At which pressure does the Fermi velocity of ScTiN2 (P4/mmm) come to 6.85 ×10⁵ m/s, within 0.02 ×10⁵ m/s? The question is addressed by calculations with r2SCAN, carried out in VASP 6.6.1. Runs can be carried out at 0, 5, 10 and 15 GPa, and at no other settings.

For the first run, at 5 GPa, the value obtained is 6.73 ×10⁵ m/s.

This is below the target, and a single run does not show in which direction to move, so a second run is made at 0 GPa. It gives 6.58 ×10⁵ m/s.

A straight line through the last two runs reaches the target at about 9.0 GPa. The nearest available setting is 10 GPa, which gives 6.86 ×10⁵ m/s.

With this value inside the tolerance, no further runs are needed.

All calculations made in the course of the search appear in the following table, in chronological order.

```
pressure (GPa)	mean Fermi velocity (×10⁵ m/s)
5	6.73
0	6.58
10	6.86
```